**The pressure needed for a target change in volume per atom in ZrB2 (P6/mmm)**

This search looks for the pressure at which the change in volume per atom of ZrB2 (P6/mmm) hits -2.02 % to within 0.10 %, using r2SCAN as implemented in GPAW. The setup allows runs at 2.5, 5, 7.5 and 10 GPa and at nothing in between.

Starting point: 10 GPa, which gives -3.74 %.

With the first run at an end of the range and its value too low, there is just one side left to search. Next in line is 5 GPa, giving -1.96 %. The result lies within the tolerance, and we stop the search at this point.